### Search for a specified change in volume per atom in mercury-doped crystals

Which of 16 mercury-doped crystals has a change in volume per atom of 2.0 %, within 0.1 %? We answer this by calculating the change in volume per atom of one candidate after another with Stillinger-Weber in LAMMPS 22 Jul 2025. Earlier calculations give the distance to the site's neighbours for every candidate, as listed in the following table.

| candidate | crystal structure | defect | mean distance to neighbours (Å) |
|---|---|---|---|
| Zn4SeS3 | R3m | Hg-doped, cell of 32 atoms | 2.50 |
| ZnCdSe2 | R3m | Hg-doped, cell of 28 atoms | 2.63 |
| Cd4Te3Se | R3m | Hg-doped, cell of 32 atoms | 2.74 |
| Cd2TeSe | R3m | Hg-doped, cell of 28 atoms | 2.72 |
| Zn4Cd2Te3S3 | Cm | Hg-doped, cell of 36 atoms | 2.63 |
| ZnCd7Se8 | P3m1 | Hg-doped, cell of 48 atoms | 2.62 |
| CdTe | zinc blende | Hg-doped, cell of 32 atoms | 2.80 |
| Zn5SeS4 | I-4 | Hg-doped, cell of 30 atoms | 2.51 |
| ZnTe | wurtzite | Hg-doped, cell of 36 atoms | 2.76 |
| ZnS | P6_3mc | Hg-doped, cell of 32 atoms | 2.49 |
| Zn2Cd2SeS3 | P3m1 | Hg-doped, cell of 32 atoms | 2.53 |
| Cd4TeSe2S | P3m1 | Hg-doped, cell of 32 atoms | 2.61 |
| CdS | wurtzite | Hg-doped, cell of 36 atoms | 2.53 |
| Zn3CdS4 | P-43m | Hg-doped, cell of 32 atoms | 2.51 |
| Zn5Te4Se | R3m | Hg-doped, cell of 40 atoms | 2.73 |
| Zn2CdS3 | R3 | Hg-doped, cell of 24 atoms | 2.50 |

Among mercury-doped crystals, a larger distance to the site's neighbours mostly goes with a smaller change in volume per atom, according to earlier results. The search uses this trend.

As the first candidate, Hg-doped ZnTe has a change in volume per atom of 1.0 %.

Since the result falls short of the target, the next candidate has a smaller distance to the site's neighbours. This is Hg-doped ZnCdSe2 (2.63 Å), which gives 1.6 %.

Being below the target, the result calls for a smaller distance to the site's neighbours. The next candidate, Hg-doped Cd4TeSe2S at 2.61 Å, gives 0.1 %.

The value for Hg-doped Cd4TeSe2S lies further from the target than expected from the distance to the site's neighbours. This shows that the distance to the site's neighbours is not all that counts. The search proceeds. Being below the target, the result calls for a smaller distance to the site's neighbours. The next candidate, Hg-doped ZnS at 2.49 Å, gives 2.0 %.

The search is thus complete after four runs, with this crystal as the result.